## Finding the number of layers that gives GeS (Pnma) a specified minimum direct gap

At which number of layers does the minimum direct gap of GeS (Pnma) come to 1.401 eV, within 0.020 eV? Calculations with rev-vdW-DF2, carried out in Quantum ESPRESSO 7.5, are used to answer this. The settings for which runs can be made are limited to 1, 2, 3 and 4 layers. Values between or beyond these cannot be calculated.

A first run is made at 4 layers. It gives 1.280 eV.

The first run, at the extreme setting, gave a value that was too low, which leaves only one direction open. The run at 2 layers comes next and yields 1.400 eV.

This lies within the tolerance of the target value, and no further runs are needed.